My aim was to find a crystal among 14 films with (11-20) faces with an electron affinity of 2.962 eV, allowing a deviation of 0.090 eV. Each candidate was calculated separately with HSE06@PBE in GPAW 26.7.0. The crystal structures used here had already been relaxed with LDA.

For each candidate, the band gap is known from earlier calculations, as shown in the following table.

| candidate | crystal structure | film | band gap (eV) |
|---|---|---|---|
| MgZnO2(11-20) | R-3m | 4.5 Å | 1.98 |
| SiGe3(11-20) | R3m | 5.9 Å, H-capped | 2.11 |
| Al2CO(11-20) | P-6m2 | 8.6 Å | 3.35 |
| Zn2SeS(11-20) | P3m1 | 9.6 Å | 3.40 |
| MgZnSe2(11-20) | R3m | 6.1 Å | 3.32 |
| ZnCdSe2(11-20) | R3m | 4.1 Å | 3.05 |
| GaBP2(11-20) | R3m | 5.2 Å | 0.92 |
| Sr2CaF6(11-20) | P-3m1 | 5.9 Å | 7.28 |
| YAlO3(11-20) | P3m1 | 9.9 Å | 4.39 |
| K2ICl(11-20) | R-3m | 4.5 Å | 4.88 |
| Zn4SeS3(11-20) | P3m1 | 7.6 Å | 3.74 |
| MgSnTeS(11-20) | R3m | 18.3 Å | 0.81 |
| Y2Ga5In3N10(11-20) | – | 8 Å, Y at the surface | 2.30 |
| GaAlP2(11-20) | P3m1 | 7.6 Å | 2.53 |

My choice was guided by a trend in earlier results for films with (11-20) faces: those with a larger band gap mostly have a smaller electron affinity.

The first candidate I calculated was MgZnSe2(11-20), and its electron affinity came out as 3.108 eV. The value was too high. I therefore picked Zn4SeS3(11-20), with a larger band gap of 3.74 eV, and got 3.018 eV. So this is the crystal I was searching for, and I stopped at this point.